This search looks among 11 crystals that contain lead for one whose shear modulus is 6.95 GPa within 1.00 GPa, calculating candidates one by one with PBE in Quantum ESPRESSO.

The candidates and their mean nearest-neighbour distances, known from earlier calculations, are listed below.

```
candidate                  mean nearest-neighbour distance (Å)
SrTi2PbO6 (Pmm2)                                        1.9932
MgPb2SeS2 (Immm)                                        2.8277
AgPb (CsCl type)                                        3.1711
SnPb3Te4 (Pm-3m)                                        3.2633
BaPbO2 (P4/mmm)                                         2.6953
Pb4Te3Se (Pm-3m)                                        3.2425
PbTe (rock salt)                                        3.2813
SrPbS2O6 (Pm)                                           1.7690
CsPbI3 (cubic perovskite)                               3.4643
TlPbI3 (cubic perovskite)                               3.4311
Ni3PbC (Pm-3m)                                          2.1404
```

Previous results for crystals that contain lead suggest that their shear modulus mostly falls as the mean nearest-neighbour distance rises, being lower where the mean nearest-neighbour distance is larger. This relation guided which candidates were tried.

We begin with Pb4Te3Se, which gives 24.36 GPa. The result is above the target, so CsPbI3, with a larger mean nearest-neighbour distance of 3.4643 Å, is calculated next and gives 6.59 GPa. The search thus ends with this crystal as the one that was sought.